The target is a formation energy of -2.6788 eV/atom within 0.1000 eV/atom. Candidates are 9 crystals of space group P4/mmm, calculated successively with r2SCAN in GPAW. The table gives the known mean atomic mass of every candidate.

\begin{tabular}{lr}
\hline
candidate & mean atomic mass (u) \\
\hline
KCu4Se3 & 66.3 \\
Ba2NbPbO6 & 67.1 \\
Rb2ICl & 83.3 \\
SrHf2PbO6 & 74.8 \\
HfPbSO2 & 89.9 \\
Ge3SnTe2S2 & 82.0 \\
Mg5ZnO6 & 23.6 \\
Nb2PtRu & 120.5 \\
KYHf2O6 & 58.1 \\
\hline
\end{tabular}

The choice is guided by earlier results for crystals of space group P4/mmm: those with a higher mean atomic mass mostly have a higher formation energy.

First, HfPbSO2 is calculated: -2.1833 eV/atom. To lower the result, the next candidate has a lower mean atomic mass: Rb2ICl at 83.3 u, yielding -1.9901 eV/atom. The step to Rb2ICl went the wrong way, showing that the mean atomic mass is not all that counts. We continue. To lower the result, the next candidate has a lower mean atomic mass: Ba2NbPbO6 at 67.1 u, yielding -2.6170 eV/atom. This crystal fulfils the requirement, and the search is complete after three runs.